Selecting one of the crystals of space group P3m1 by density

Among 12 crystals of space group P3m1, one is sought whose density equals 5.4 g/cm³ to within 0.2 g/cm³. Calculations with rev-vdW-DF2 in VASP are made for a single candidate at a time.

For each candidate, the mean atomic mass is available in advance, as follows.

```
candidate	mean atomic mass (u)
ZrGaIn7Se7	94.8
TiSi3C4	22.5
Ge2SeS3	53.4
SnPbCO	88.5
MoSnSe4	88.4
TiPbSeC	86.5
AlGePS	40.7
SnPb2I6	143.8
NbWTeS3	83.4
ZrHfNbSe6	92.9
Ge3Sn3Pb5C5	104.4
Sn3Se4S2	81.8
```

The choice is guided by earlier results for crystals of space group P3m1, in which a higher mean atomic mass usually accompanies a higher density. Starting with TiPbSeC gives a density of 6.9 g/cm³. Since the result is above the target, Ge2SeS3 is chosen next for its lower mean atomic mass of 53.4 u. Its result is 4.3 g/cm³. Linear estimate from the last two results: mean atomic mass about 67.4 u. Closest remaining candidate: Sn3Se4S2, at 81.8 u. Result: 5.4 g/cm³. That matches the target of 5.4 g/cm³ to within tolerance, so this crystal is the one sought, found after three runs.